Which of 12 crystals of three elements has a formation energy of -1.3472 eV/atom, within 0.0700 eV/atom? We calculate the formation energy for one candidate at a time with SevenNet-0 in SevenNet 0.13.0.

Earlier calculations provide the mean nearest-neighbour distance of every candidate. We collect them in the following table.

```
candidate,structure,mean nearest-neighbour distance (Å)
Ta2VN3,P-62m,2.010
HfTa3C4,Pm-3m,2.257
Pb4SeS3,Imma,2.993
AlIn3N4,Pm,2.043
Cs3NbO8,I-42m,1.939
AlBiO3,R3,2.020
Li2ZnGe,Cmcm,2.566
BaGe2O5,P-1,1.921
Hf2SN2,P-3m1,2.255
TiMoC2,R-3m,2.175
GaAgSe2,I-42d,2.515
BaInH3,cubic perovskite,2.334
```

Earlier results for crystals of three elements show that those with a larger mean nearest-neighbour distance mostly have a higher formation energy, and we use this to guide the choice.

1. We start with BaInH3, which gives -0.1357 eV/atom.
2. The value is too high. BaGe2O5 has a smaller mean nearest-neighbour distance, namely 1.921 Å, so it comes next, giving -2.0128 eV/atom.
3. The straight line through the last two results meets the target at a mean nearest-neighbour distance of about 2.067 Å, so AlIn3N4, with 2.043 Å, comes next. It gives -0.2700 eV/atom.
4. A linear estimate from the last two results places the target near a mean nearest-neighbour distance of 1.968 Å. The closest remaining candidate is Cs3NbO8, at 1.939 Å, which gives -1.3933 eV/atom.

With this result inside the tolerance, the search has found its crystal after four runs.